### Selecting among films with (110) faces that contain nitrogen by their electron affinity

We searched 12 films with (110) faces that contain nitrogen for an electron affinity of 3.92 eV (within 0.10 eV). The electron affinity of each candidate was computed in turn with HSE06@PBE in GPAW 26.7.0. Structural relaxation was carried out separately, with PBEsol, ahead of these calculations.

We start from the band gap values of the candidates, which earlier calculations have already provided.

```
candidate,crystal structure,film,band gap (eV)
YAl2N3(110),Cmc2_1,10.0 Å,3.074
Si2N2O(110),Cmc2_1,18.8 Å,5.294
NbN(110),I4_1md,7.1 Å,0.412
Al5B2N7(110),–,"11 Å, B at the surface",2.551
HfNF(110),half-Heusler,16.3 Å,4.349
Ca3BN3(110),P4/mmm,10.0 Å,1.727
GaN(110),–,"10 Å, Ga at the surface",2.770
Al3P2N(110),–,"12 Å, N at the surface",1.318
Mg2HgSi3N6(110),–,"10 Å, Hg at the surface",3.365
YN(110),rock salt,6.9 Å,1.887
In2PN(110),–,"8 Å, N at the surface",0.285
Li4PC2N3(110),Amm2,4.0 Å,4.080
```

In earlier results for films with (110) faces that contain nitrogen, candidates with a larger band gap mostly had a smaller electron affinity, so we let the band gap steer the search.

First in line is Al5B2N7(110). Its electron affinity is 4.80 eV. Since the value is too high, the next candidate should have a larger band gap. We chose Mg2HgSi3N6(110), with 3.365 eV, and found 3.09 eV. A linear estimate from the two latest results points to a band gap around 2.970 eV, and YAl2N3(110) (3.074 eV) is the nearest candidate still left. It gives 1.49 eV. The rule of thumb fails for YAl2N3(110), whose result moved away from the target. The band gap is clearly not all that counts, but we keep going. Being below the target, this calls for a candidate with a smaller band gap. GaN(110), at 2.770 eV, gives 3.85 eV. This is close enough to 3.92 eV to satisfy the tolerance, and we take this crystal as the result.